### Search among films with (11-20) faces for a target ionisation energy

The target is an ionisation energy of 5.589 eV, within 0.080 eV. The candidates are 13 films with (11-20) faces. Each run uses PBEsol in VASP 6.6.1 on one candidate. The table shows the band gap for each candidate. These values were obtained in earlier calculations.

| candidate | crystal structure | film | band gap (eV) |
|---|---|---|---|
| GaInAsP(11-20) | R3m | 4.1 Å | 1.67 |
| CaAgAs(11-20) | P6_3/mmc | 8.8 Å | 0.23 |
| LuYO3(11-20) | P6_3/mmc | 3.6 Å | 3.09 |
| K2ZnCdBi2(11-20) | P-6m2 | 7.2 Å | 0.22 |
| Zn4TeS3(11-20) | P3m1 | 3.9 Å | 2.91 |
| AlAs(11-20) | wurtzite | 16.0 Å | 1.44 |
| AlAgO2(11-20) | P6_3/mmc | 4.3 Å | 1.54 |
| Hg5Ge3Sn2S5(11-20) | – | 9 Å, Sn at the surface | 0.56 |
| LaAlO3(11-20) | R-3c | 10.7 Å | 3.73 |
| Al3Ga2Sb4P(11-20) | R3m | 4.2 Å | 1.38 |
| Mg2Cd2HgS5(11-20) | R3m | 6.1 Å | 1.89 |
| Zn5Te2Se2S(11-20) | R3m | 6.1 Å | 1.76 |
| Ca2SbBr(11-20) | P-6m2 | 7.9 Å | 1.12 |

For films with (11-20) faces, earlier results link band gap and ionisation energy. A higher value of one mostly comes with a higher value of the other. The choice of candidates follows this.

A first calculation for Ca2SbBr(11-20) yields an ionisation energy of 3.870 eV.

The result is too low. So the search turns to a larger band gap. The choice is LaAlO3(11-20), at 3.73 eV. Its result is 6.301 eV.

By a straight line through the last two points, the target lies near a band gap of 2.97 eV. Of the candidates left, Zn4TeS3(11-20) is closest, with 2.91 eV. It yields 5.944 eV.

The straight line through the last two results points to a band gap of about 2.09 eV. The next candidate is Mg2Cd2HgS5(11-20), at 1.89 eV. Its value is 5.867 eV.

The result is too high. So the search turns to a smaller band gap. The choice is AlAgO2(11-20), at 1.54 eV. Its result is 5.295 eV.

The last two results define a straight line. It reaches the target at a band gap of about 1.72 eV. Zn5Te2Se2S(11-20) is nearest among those left, at 1.76 eV, and it gives 5.495 eV.

The search ends without a match. The results so far place the wanted band gap between 1.76 eV and 1.89 eV. None of the untried candidates has a band gap in that range. The closest result is that of Zn5Te2Se2S(11-20), at 5.495 eV. The search used six runs in total.